### On the pressure required for a chosen minimum direct gap in RbHf2GaO6 (P4/mmm)

For RbHf2GaO6 (P4/mmm), the minimum direct gap is to be brought to 2.386 eV, within 0.004 eV, by varying the pressure. Calculations with r2SCAN in VASP 6.6.1 supply the values. Results can be obtained at 0, 2.5, 5, 7.5 and 10 GPa, but not at intermediate settings.

At 0 GPa, the starting point, the result is 2.402 eV. A value too high at the extreme setting leaves settings on one side only. Of these, 5 GPa comes next. Its result is 2.364 eV. A straight line through the last two runs reaches the target at about 2.1 GPa. The nearest available setting is 2.5 GPa, which gives 2.384 eV. With the target at 2.386 eV, the result falls within the tolerance. The search therefore stops.

The following table summarises each run in turn, from first to last.

\begin{tabular}{lr}
\hline
pressure (GPa) & minimum direct gap (eV) \\
\hline
0 & 2.402 \\
5 & 2.364 \\
2.5 & 2.384 \\
\hline
\end{tabular}